Among 9 crystals of space group P-3m1, I'm looking for one whose maximum zone-centre phonon frequency without LO shift comes to 784.9 cm⁻¹, within 30.0 cm⁻¹. Method: PBE in the unnamed code, one candidate per run. Each candidate's mean atomic mass is already available. The list:

```
candidate   mean atomic mass (u)
YScAl2O6                      28
In3Ag5                       110
Cs2RbPb3I9                   141
LaSc2BiO6                     53
Ge2C                          52
CuAu3Sn4                     141
Rb2PtC2                       78
La2O3                         65
ZrGe3Sn2O9                    46
```

The choice leans on earlier results for crystals of space group P-3m1, where a higher mean atomic mass has mostly meant a lower maximum zone-centre phonon frequency without LO shift.

First candidate: Cs2RbPb3I9. Its maximum zone-centre phonon frequency without LO shift comes out at 119.0 cm⁻¹. The result is below the target, so the next candidate should have a lower mean atomic mass. La2O3 has 65 u and comes out at 425.8 cm⁻¹. Too low. Going to a lower mean atomic mass, I picked YScAl2O6 (28 u), which gives 791.6 cm⁻¹. That is the one. Finished after three runs.